**Finding the biaxial strain in the (001) plane that gives Zr2HfTiO8 (I-4) the wanted minimum direct gap**

This search looks for the biaxial strain in the (001) plane that gives Zr2HfTiO8 (I-4) a minimum direct gap of 3.37 eV, within 0.01 eV. All runs use PBEsol in SIESTA 5.4.2. The available settings are 0, +1, +2 and +3 %, and no others can be run.

The first result, at +2 %, is 3.28 eV. The value is too low, but one run does not show the direction. We try +3 % next and get 3.17 eV. A linear estimate based on the last two runs lands at about +1.2 %. The run at the nearest setting, +1 %, gives 3.37 eV. This falls inside the tolerance, so the search is finished.